### Setting the density of PtSi (Pnma) by biaxial strain in the (100) plane

At which biaxial strain in the (100) plane does the density of PtSi (Pnma) reach 12.392 g/cm³, within 0.030 g/cm³? PBEsol calculations in VASP answer this. No setting other than 0, +1, +2 and +3 % can be run.

The first run, at +1 %, gives 12.313 g/cm³.

The current value is too low, and stretching a crystal usually lowers its density. This points to 0 % as the next setting. It gives 12.442 g/cm³. The settings 0 % and +1 % are neighbours, and the target of 12.392 g/cm³ falls between their results. Neither is within tolerance. The best available is 0 %, with 12.442 g/cm³. Interpolation between the two suggests about +0.4 %.